Comparing crystals of two elements against a target minimum direct gap

Which of 11 crystals of two elements has a minimum direct gap of 0.849 eV, within 0.100 eV? The minimum direct gap is calculated for one candidate at a time, with N12 in VASP. Below, the volume per atom of each candidate is given as found in earlier calculations.

| candidate | structure | volume per atom (Å³) |
|---|---|---|
| GeN2 | Pa-3 | 8.4 |
| PbTe | rock salt | 34.1 |
| ZrO2 | Pbcn | 12.2 |
| AlN | rock salt | 8.0 |
| SrS2 | Immm | 25.8 |
| Li2O | rutile | 9.3 |
| Ga3Ru | P4_2/mnm | 17.2 |
| ZrO2 | rutile | 12.6 |
| CaS2 | Immm | 22.6 |
| GaN | rock salt | 9.2 |
| K2O | rutile | 25.6 |

The choice here is guided by earlier results for crystals of two elements: a larger volume per atom mostly comes with a smaller minimum direct gap.

The first candidate is ZrO2 (rutile), and its minimum direct gap comes out as 3.708 eV. Too high. A larger volume per atom should help, so SrS2 (25.8 Å³) comes next and yields 1.704 eV. A linear estimate from the last two results places the target near a volume per atom of 31.4 Å³. The closest remaining candidate is PbTe (34.1 Å³), which yields 0.767 eV. With this result, the search has found its crystal after three runs.